**Selection from films with (11-20) faces by surface energy**

To identify which of 15 films with (11-20) faces reaches a surface energy of 0.381 J/m² within 0.090 J/m², the surface energy is calculated candidate by candidate with SevenNet-l3i5 as implemented in SevenNet.

Earlier calculations provide the mean nearest-neighbour distance for each candidate, as summarized below.

```
candidate         crystal structure    film  mean nearest-neighbour distance (Å)
SnGeSiC(11-20)                  R3m   5.7 Å                                2.051
In2AsP(11-20)                   R3m   6.3 Å                                2.602
Ga3As2P(11-20)                 P3m1   7.9 Å                                2.401
ZnTe(11-20)                wurtzite   4.4 Å                                2.597
ZrNbC2(11-20)                  R-3m   9.7 Å                                2.170
CoRh(11-20)                 WC type   6.5 Å                                2.404
MnCoN2(11-20)                   R3m   8.9 Å                                1.797
Ca2BrN(11-20)                  R-3m   5.5 Å                                2.481
La2CoCuO6(11-20)                R-3  10.9 Å                                1.966
FeNi4Pt2(11-20)                R-3m   4.0 Å                                2.339
GaInSb2(11-20)                  R3m   8.9 Å                                2.715
Al5AsP4(11-20)                  R3m   7.9 Å                                2.362
ZrHfN2(11-20)                 P-6m2   6.3 Å                                2.146
MgCdS2(11-20)                  P3m1   8.1 Å                                2.444
HfTiCN(11-20)                   R3m   9.4 Å                                2.082
```

The choice of candidates was guided by earlier results for films with (11-20) faces, according to which those with a larger mean nearest-neighbour distance mostly show a lower surface energy.

A value of 2.560 J/m² is found for the first candidate, ZrNbC2(11-20). To lower the result, a crystal with a larger mean nearest-neighbour distance is selected: GaInSb2(11-20) (2.715 Å). Its calculation yields 0.296 J/m². This crystal meets the target within the tolerance and is thus the one being looked for.